## Matching a set ionisation energy: survey of films that contain selenium

This memo sets out a search among 12 films that contain selenium for an ionisation energy of 5.255 eV within 0.060 eV, calculating one candidate at a time with PBEsol in GPAW with local orbitals.

Values of band gap from earlier calculations are available for all candidates and are given here.

```
candidate	crystal structure	film	band gap (eV)
Pb6Te3Se2S(010)	C2/m	13.2 Å	0.74
PbSe(001)	rock salt	9.3 Å	0.69
CdSe(10-10)	wurtzite	11.2 Å	1.18
HgSe(10-10)	wurtzite	11.3 Å	0.31
Pb6SeS5(10-10)	P-3m1	3.6 Å	0.80
ZnCdTeSe(11-20)	P3m1	8.5 Å	1.63
Zn5Se2S3(110)	–	10 Å, Se at the surface	2.15
GeSe2(110)	Pa-3	9.6 Å	0.50
BeSe(110)	zinc blende	7.3 Å	4.25
Zn2CdTe2Se(11-20)	P3m1	8.5 Å	1.66
GaAgTeSe(11-20)	P3m1	5.8 Å	0.96
Cd2SeS(110)	P4/mmm	5.5 Å	0.70
```

For films that contain selenium, previous results indicate that the ionisation energy is mostly higher where the band gap is larger. The choice of the next candidate follows this trend.

1. The first candidate is CdSe(10-10), with an ionisation energy of 5.746 eV.
2. Being too high, this points towards a smaller band gap. The candidate HgSe(10-10), with a band gap of 0.31 eV, gives 5.260 eV.

This is the crystal sought, and the search ends after two runs.